This search determined the biaxial strain in the (0001) plane at which the density of NaScO2 (R-3m) equalled 3.518 g/cm³ within 0.008 g/cm³, using PBEsol in Quantum ESPRESSO. The runs were restricted to the following settings: -1, 0, +1 and +2 %.

The search began at 0 %, where the calculation gave 3.576 g/cm³. The result up to this point was too high. Because stretching a crystal usually lowers its density, the setting was changed to +2 %. This gave 3.469 g/cm³. The straight line through the two most recent results crossed the target near +1.1 %. At +1 %, the nearest available setting, the result was 3.522 g/cm³. The result at +1 %, 3.522 g/cm³, met the target of 3.518 g/cm³, which ended the search after three runs.